Goal: find the biaxial strain in the (110) plane at which the in-plane stress of Mg2CdHg2Te5 (I-4m2) reaches -1.1 GPa, within 0.1 GPa. Calculations with PET-MAD-S 1.6 in UPET answer this. Calculations are available at -3, -1.5, +1.5 and +3 % and at no other settings.

The first run, at -1.5 %, gives -0.5 GPa. Next run: -3 %, chosen because the value is too high and more stretching needs more tensile stress. It gives -1.1 GPa. This is within the tolerance, so the search ends.